Here we search 13 crystals that contain nitrogen for a formation energy of -0.98 eV/atom, allowing 0.07 eV/atom. The calculations use PBEsol in VASP 6.6.1 and treat one candidate at a time. The table below summarizes the volume per atom of each candidate, taken from earlier calculations.

| candidate | volume per atom (Å³) |
|---|---|
| Si5PbN8 (I-4) | 10.70 |
| Sc5InN6 (P-3m1) | 11.42 |
| ZrTi2Nb3N6 (P3m1) | 10.31 |
| GaSbAsN (R3m) | 19.60 |
| Na2Li2ScNbN4 (Pm) | 11.73 |
| Al4In2As3N3 (Cm) | 17.40 |
| Ti3CN2 (Cmmm) | 9.49 |
| Sc5B2N7 (C2/m) | 10.80 |
| Zr2HfMoN4 (C2/m) | 11.21 |
| Zr2Hf3C4N (Cm) | 12.26 |
| YScGa4N6 (Cm) | 12.67 |
| In6Sb5N (P31m) | 30.37 |
| In4Sb3N (P-43m) | 28.77 |

Among crystals that contain nitrogen, a larger volume per atom has mostly gone together with a higher formation energy in earlier results. This helps us decide which candidate to try next.

We start the search with Sc5B2N7 and obtain -1.27 eV/atom. Since the value is too low, the next candidate should have a larger volume per atom. We take YScGa4N6, with 12.67 Å³, which gives -0.95 eV/atom. This is close enough to the target, so we have found the crystal in question.